Which of 10 crystals that contain tin has a mean nearest-neighbour distance of 2.6986 Å, within 0.0300 Å? To find out, the mean nearest-neighbour distance is calculated with rev-vdW-DF2 in VASP, one candidate at a time. What is known beforehand is the mean atomic mass of each crystal, listed in the table below.

| candidate | structure | mean atomic mass (u) |
|---|---|---|
| ZnHgSn2O4 | P4mm | 71 |
| Sn2Te3Se | P3m1 | 117 |
| LaNi2Sn2 | I4/mmm | 99 |
| ZnSnN2 | P3m1 | 53 |
| NiSnCl2O2 | Pmm2 | 47 |
| TiSnSe4 | P-3m1 | 80 |
| MgGeSn2O6 | R3 | 43 |
| CdSnTeSe | Pmn2_1 | 109 |
| SrSn3O4 | Cm | 63 |
| CdSnSe2 | P-6m2 | 97 |

The choice is guided by a trend seen in earlier results for crystals that contain tin: those with a higher mean atomic mass mostly have a larger mean nearest-neighbour distance as well.

The search starts with ZnHgSn2O4, which gives 2.1643 Å. The value lies below the target. A higher mean atomic mass is needed, and CdSnTeSe, with 109 u, gives 2.7946 Å. On a linear estimate from the last two results, the target lies at a mean atomic mass near 103 u. LaNi2Sn2, with 99 u, is the closest of the remaining crystals and gives 2.6968 Å. This is within the tolerance of the target value, so this crystal is the answer.